## Finding a crystal with a given band gap among films with (010) faces

We have 8 films with (010) faces. We want one with a band gap of 3.27 eV, give or take 0.10 eV. Each candidate is calculated separately with r2SCAN+rVV10 in the unnamed code. From earlier calculations, we already know the mean nearest-neighbour distance of each candidate. Here they are.

```
candidate        crystal structure                     film  mean nearest-neighbour distance (Å)
Mg2ZnO3(010)                  Immm                    8.6 Å                                2.093
CoP2(010)                   P2_1/c                    5.5 Å                                2.160
GaNiPdAs(010)               Pmn2_1                   11.3 Å                                2.395
ZnSnAsP(010)                    Cc                    8.1 Å                                2.408
NiSn(010)                     Pnma                    9.5 Å                                2.511
HfSnO4(010)                   Cmmm                    6.9 Å                                1.990
Ni2PdIrSi4(010)                  –  12 Å, Pd at the surface                                2.324
HgP4(010)                   P2_1/c                    7.8 Å                                2.265
```

Earlier results give us a hint for films with (010) faces. Those with a larger mean nearest-neighbour distance mostly have a smaller band gap. We let this guide the choice. We calculate NiSn(010) first and get 0.00 eV. Too low. We move to Mg2ZnO3(010), whose mean nearest-neighbour distance is smaller at 2.093 Å. That gives 3.10 eV. The value is below the target. Next comes a crystal with a smaller mean nearest-neighbour distance: HfSnO4(010), at 1.990 Å. Its result is 3.34 eV. This is close enough to 3.27 eV. So this crystal is the one we wanted.